# A search of crystals of space group P-4m2 for a target minimum direct gap

This section shows how to search a set of 15 crystals of space group P-4m2 for a minimum direct gap of 1.13 eV, within 0.10 eV. The minimum direct gap of each candidate is calculated in turn with WC in FLEUR MaX-R8.1. Before these calculations were made, the structures were relaxed with PBEsol.

The table below gives the mean atomic mass of each candidate, which is known in advance.

| candidate | mean atomic mass (u) |
|---|---|
| InBN2 | 38.41 |
| Cd2TeSe | 107.85 |
| MgZnTe2 | 86.22 |
| YTaO4 | 55.64 |
| MgZnO2 | 30.42 |
| ScGaN2 | 35.67 |
| AlBN2 | 16.45 |
| GeSiC2 | 31.18 |
| Hf3GeO8 | 61.34 |
| CdHgS2 | 94.28 |
| GePbC2 | 75.96 |
| LaNbO4 | 49.30 |
| TiSnC2 | 47.65 |
| SiSnC2 | 42.70 |
| ZrSnC2 | 58.49 |

Among crystals of space group P-4m2, a higher mean atomic mass has mostly gone together with a smaller minimum direct gap in earlier results. This helps us decide which candidate to try next.

1. For the first run we choose TiSnC2, and obtain 1.45 eV.
2. Because this is too high, the next run is for YTaO4, a crystal with a higher mean atomic mass (55.64 u). It yields 2.85 eV.
3. Here the rule of thumb fails: the result for YTaO4 is further from the target. The mean atomic mass is a useful guide, but not a complete one. We are above the target, so we look for a higher mean atomic mass. The choice falls on Cd2TeSe, with 107.85 u, which gives 0.39 eV.
4. Assuming a straight line through the two most recent points, the target should correspond to a mean atomic mass of about 92.14 u. We therefore calculate CdHgS2, whose mean atomic mass of 94.28 u is closest, and obtain 0.16 eV.
5. Contrary to the rule of thumb, CdHgS2 moves the result away from the target. We should keep in mind that other factors besides the mean atomic mass play a part. We are below the target, so we look for a lower mean atomic mass. The choice falls on Hf3GeO8, with 61.34 u, which gives 1.18 eV.

Since the value lies within the tolerance, this is the crystal we set out to find. In total the search required five runs.